### Reaching a chosen ionisation energy in Al2SbP (R3m) by adjusting the thickness of a film with (11-20) faces

Using PySCF at the PBE+D3 level, we search for the thickness of a film with (11-20) faces that brings the ionisation energy of Al2SbP (R3m) to 5.52 eV within 0.04 eV. Prior to these calculations, the geometries were relaxed using r2SCAN. We considered exclusively the values 4.1, 8.3, 12.4 and 16.6 Å.

At 8.3 Å, the initial calculation yields 5.10 eV. The value falls short of the target. Since a single run gives no direction, we try 16.6 Å next, obtaining 4.68 eV. Since the previous step moved away from the target, the search turns to 4.1 Å, yielding 5.53 eV. This value is within the tolerance, and the search stops here after three runs.

In order of execution, the calculations discussed above are as follows.

| thickness (Å) | ionisation energy (eV) |
|---|---|
| 8.3 | 5.10 |
| 16.6 | 4.68 |
| 4.1 | 5.53 |